### Maximum gap near the Fermi level of germanium-doped crystals: selection of a candidate

This section searches 16 germanium-doped crystals for a maximum gap near the Fermi level of 1.553 eV, with a tolerance of 0.100 eV. The maximum gap near the Fermi level of each candidate is computed in turn with the unnamed code at the r2SCAN+D3(BJ) level. From earlier calculations, the distance to the site's neighbours of each candidate is known. The values are given in the following table.

```
candidate   crystal structure                      defect  mean distance to neighbours (Å)
ZnSnP2                  P-4m2  Ge-doped, cell of 32 atoms                           2.4964
GaS                      R-3m  Ge-doped, cell of 28 atoms                           2.4672
YGaO3                  P6_3cm  Ge-doped, cell of 30 atoms                           1.9305
Al7GaP8                    Pm  Ge-doped, cell of 32 atoms                           2.4290
WSe2                 P6_3/mmc  Ge-doped, cell of 54 atoms                           2.5616
GaIn2Se3                   P1  Ge-doped, cell of 36 atoms                           2.5821
GaBiTeO6                 P312  Ge-doped, cell of 54 atoms                           1.9009
KNbO3                    Amm2  Ge-doped, cell of 40 atoms                           1.9475
Bi2O3                    P31c  Ge-doped, cell of 40 atoms                           1.8022
AlIn3N4                    Pm  Ge-doped, cell of 32 atoms                           1.9186
CdSiP2                  I-42d  Ge-doped, cell of 32 atoms                           2.3175
TiPBr                    P3m1  Ge-doped, cell of 27 atoms                           2.5686
In3CuP2Te2              P-4m2  Ge-doped, cell of 32 atoms                           2.5705
LiNbO3                    R3c  Ge-doped, cell of 40 atoms                           1.9085
LuVO4                  I4_1/a  Ge-doped, cell of 24 atoms                           1.7649
SnS2                CdI2 type  Ge-doped, cell of 27 atoms                           2.4458
```

Earlier results for germanium-doped crystals show that those with a larger distance to the site's neighbours mostly have a smaller maximum gap near the Fermi level. This was used to guide the choice.

1. For the first candidate, Ge-doped TiPBr, the result is 0.714 eV.
2. The result is too low, so a crystal with a smaller distance to the site's neighbours is chosen next: Ge-doped CdSiP2, with 2.3175 Å. It gives 1.567 eV.

With this result the search is complete: this crystal is the one required.